### Finding the pressure that gives CaCdCo4O8 (F-43m) a chosen lattice parameter a

Our goal: tune the pressure until the lattice parameter a of CaCdCo4O8 (F-43m) comes to 8.316 Å, to within 0.010 Å. Each run is a PBE calculation done in ABINIT. The list of possible settings is short: 0, 5, 10 and 20 GPa. Nothing outside that list can be run.

We begin at 0 GPa, which gives 8.456 Å.

The result is too high. It helps to recall that pressure usually shortens the lattice parameters. Following that, we try 10 GPa, which gives 8.314 Å.

That is within the tolerance, and the search stops after two runs.

Interpolating between the runs, the value of exactly 8.316 Å would sit at about 9.86 GPa.